# Searching crystals that contain dysprosium for a given maximum atomic spin moment

Target: maximum atomic spin moment equal to 4.837 μB within 0.010 μB, among 12 crystals that contain dysprosium. Method PBEsol, code VASP 6.6.1, one candidate per run. Earlier calculations give the following volumes per atom for the candidates:

| candidate | structure | volume per atom (Å³) |
|---|---|---|
| Dy2NiIr | Heusler | 18.582 |
| DyTl2CuCl6 | Fm-3m | 25.634 |
| DyMg2 | P6_3/mmc | 25.318 |
| DyAlO3 | R-3c | 10.076 |
| Dy2TaNbO8 | P2 | 12.141 |
| DyIr3B2 | P6/mmm | 13.195 |
| Cs2DyCuCl6 | Fm-3m | 26.968 |
| NaDyPd6O8 | Pm-3 | 11.703 |
| DyFePd4 | P-6m2 | 16.969 |
| DyScTe2 | R-3m | 26.670 |
| DyAuSn | P6_3mc | 22.953 |
| DyFeCo4 | P-6m2 | 13.139 |

For crystals that contain dysprosium, previous results show a trend: larger volume per atom, mostly smaller maximum atomic spin moment. The choice of candidates follows it.

1. First candidate: Cs2DyCuCl6, with a maximum atomic spin moment of 4.662 μB.
2. Below target, so the next candidate has a smaller volume per atom: DyFePd4 at 16.969 Å³. It gives 4.578 μB.
3. The result for DyFePd4 moved away from the target, against the rule of thumb, so volume per atom is not the only factor. Since the value is too low, a smaller volume per atom is needed. DyAlO3, with 10.076 Å³, gives 4.832 μB.

That is close enough to 4.837 μB to be within the tolerance, so this crystal is the one sought.